# Finding the strain along [100] under uniaxial stress that gives W3MoO12 (Cm) a chosen minimum direct gap

This part searches for a value of the strain along [100] under uniaxial stress that brings the minimum direct gap of W3MoO12 (Cm) to 1.310 eV. Results within 0.030 eV count as a match. The method is r2SCAN, and the program is VASP 6.6.1. The calculations can only be done at -2.4, -1.2, 0, +1.2 and +2.4 %.

The first calculation is at 0 %. The result is 1.517 eV. This value is too high. One run does not show which way to go. So a second run is made at +2.4 %. It gives 1.856 eV.

I drew a straight line through the last two results. It meets the target at about -1.5 %. The nearest setting is -1.2 %, which gives 1.417 eV. A straight line through the last two runs reaches the target at about -2.1 %. The nearest available setting is -2.4 %. It gives 1.323 eV. This is within the tolerance. The search is complete.